Aim: find among 9 crystals that contain indium one whose band gap is 0.4 eV, within 0.1 eV. Candidates are run one by one with HSE06 in the unnamed plane-wave code. Before these calculations, all structures were relaxed with r2SCAN.

Below, for each candidate, is its mean atomic mass, which is known beforehand.

```
candidate           mean atomic mass (u)
In2CoF4 (I4/mmm)                    52.1
Sc3AlInN5 (R3m)                     34.7
In4GeSb2Se (I-42m)                 106.8
GaIn3Sb2AsP (Pm)                    95.4
AlInBSb3 (Cm)                       86.3
InCu2Au (P4/mmm)                   109.7
GaIn5SbP5 (Pmm2)                    76.7
In2Ir (P4/mmm)                     140.6
InAuPd2 (P4/mmm)                   131.2
```

Previous results suggest that, for crystals that contain indium, the band gap is mostly smaller where the mean atomic mass is higher. Candidates are picked with this in mind.

We begin with In4GeSb2Se. Its band gap is calculated as 0.2 eV. That is too low, so a crystal with a lower mean atomic mass is next: AlInBSb3, whose mean atomic mass is 86.3 u. It gives 0.4 eV. This is within tolerance, so the answer is AlInBSb3, with 0.4 eV against a target of 0.4 eV. In all, two runs were needed.